### Which biaxial strain in the (10-10) plane gives CuAuGe2 (P-3m1) the wanted mean nearest-neighbour distance

Using VASP with PBE, we vary the biaxial strain in the (10-10) plane for CuAuGe2 (P-3m1) until its mean nearest-neighbour distance comes to 2.593 Å, within 0.001 Å. Runs are possible only at -1, 0, +1 and +2 %, so the answer is limited to these settings.

We start at 0 % and obtain 2.579 Å. So far the result is too low. It is known that stretching a crystal usually moves its atoms apart. This points to +1 % as the next setting, which yields 2.586 Å. From the last two runs, a linear estimate gives +2.0 %. At +2 %, the closest available setting, the result is 2.593 Å. This is within the tolerance, so the search stops here.